# Locating the share of Ca replaced by Sr that yields a desired volume per atom for Ca4InBi (P4mm)

Using VASP 6.6.1 with r2SCAN, we search for the share of Ca replaced by Sr that brings the volume per atom of Ca4InBi (P4mm) to 37.209 Å³ within 0.400 Å³. Only the settings 0, 37.5, 50, 87.5 and 100 % are admissible for the calculations.

At 0 %, the initial calculation yields 33.961 Å³. The first run used a setting at one end of the available range and gave a value below the target, so only settings on one side remain. The next run, at 37.5 %, gives 36.561 Å³. A linear estimate from the last two points places the target near 47 %. We run the closest setting, 50 %, and obtain 37.467 Å³. No further adjustment is required, as this result meets the tolerance.

The runs, in the order carried out, are collected in the following table.

| share replaced (%) | volume per atom (Å³) |
|---|---|
| 0 | 33.961 |
| 37.5 | 36.561 |
| 50 | 37.467 |